Selecting from crystals that contain silver by formation energy

Which of 10 crystals that contain silver has a formation energy of 0.404 eV/atom, within 0.030 eV/atom? The formation energy is calculated with r2SCAN in GPAW, one candidate at a time. The candidates and their known mean atomic mass are as follows:

```
candidate,structure,mean atomic mass (u)
AgIr,Cmmm,150.05
ZnAg2SnS4,I-4,66.01
TiZnAg2,Heusler,82.25
GaAgHg2Se4,I-42m,111.83
AlCuAg,I4mm,66.13
NaAgH2S2,Pm,32.83
LiAgPtSn,F-43m,107.15
NaAgCl2,P3m1,50.44
VAg3,Cu3Au type,93.64
CaAgGe,P-62m,73.53
```

Among crystals that contain silver, a higher mean atomic mass mostly goes with a higher formation energy, according to earlier results. The search uses this. The first candidate is NaAgCl2, with a formation energy of −1.356 eV/atom. The value is too low, so AgIr is tried next for its higher mean atomic mass of 150.05 u. It gives 0.411 eV/atom. The search therefore ends here with the crystal sought.